This entry tracks a search over strain along [11-20] under uniaxial stress for SiGe (P3m1). The target is a volume per atom of 21.73 Å³ within 0.02 Å³, and each run uses PBEsol in GPAW. Available settings for the runs: 0, +1.2, +2.4 and +3.6 %, and no others.

Run 1, at 0 %, comes out at 21.42 Å³. With the value too low and the fact that stretching a crystal usually gives it more volume, +1.2 % is the next setting to run. It yields 21.57 Å³. A straight line through the last two runs reaches the target near +2.5 %. The nearest available setting is +2.4 %, which gives 21.72 Å³. That is within tolerance, so the search stops here.

Runs so far, in chronological order:

```
strain (%),volume per atom (Å³)
0,21.42
1.2,21.57
2.4,21.72
```